Calculations with PET-MAD-S 1.6, run in UPET, are made one candidate at a time to find which of 9 crystals that contain bismuth reaches a maximum zone-centre phonon frequency without LO shift of 421 cm⁻¹, within 10 cm⁻¹.

The volume per atom of each candidate is known from earlier calculations and is listed below.

```
candidate   structure  volume per atom (Å³)
PbBi2Te4        I-4m2                36.658
Ti4AlBiC2       P-6m2                14.958
LuBi        rock salt                29.519
LaBi        rock salt                36.845
Zr4GeBi7           Pm                25.814
Bi2SeO2        I4/mmm                18.572
Ga2InBi3         P3m1                34.162
Zr2Rh2BiSb        R3m                21.331
AlInBiP           R3m                28.474
```

Earlier results indicate that, for crystals that contain bismuth, the maximum zone-centre phonon frequency without LO shift is mostly lower where the volume per atom is larger. The choice of candidates follows this pattern.

For LuBi, the first candidate, the calculated maximum zone-centre phonon frequency without LO shift is 107 cm⁻¹.

Too low. A smaller volume per atom should help, so Ti4AlBiC2 (14.958 Å³) comes next and yields 595 cm⁻¹.

A linear estimate from the last two results places the target near a volume per atom of 20.150 Å³. The closest remaining candidate is Zr2Rh2BiSb (21.331 Å³), which yields 216 cm⁻¹.

Next comes Bi2SeO2, whose volume per atom of 18.572 Å³ is closest to the linear estimate of 17.884 Å³. Its result is 426 cm⁻¹.

That matches the target of 421 cm⁻¹, so this is the crystal that was sought.